Finding the strain along [11-20] under uniaxial stress that gives ScAlN2 (P3m1) a chosen minimum optical phonon frequency

In this part I wanted to find out at which strain along [11-20] under uniaxial stress the minimum optical phonon frequency of ScAlN2 (P3m1) reaches 206.6 cm⁻¹, within 0.4 cm⁻¹. To answer this I ran calculations with PBE in VASP. My calculations are limited to the settings 0, +1.2, +2.4 and +3.6 %.

The first calculation was at 0 %, and the result was 201.7 cm⁻¹. The starting setting was already at the limit of the range, and the value was too low, so only one direction was left to search. The run with +1.2 % gave 204.0 cm⁻¹. Using the last two runs for a linear estimate, I expected the target at roughly +2.6 %. At +2.4 %, the closest setting I had, the result was 206.8 cm⁻¹. Because this result is within the tolerance of the target, I did not need any further runs.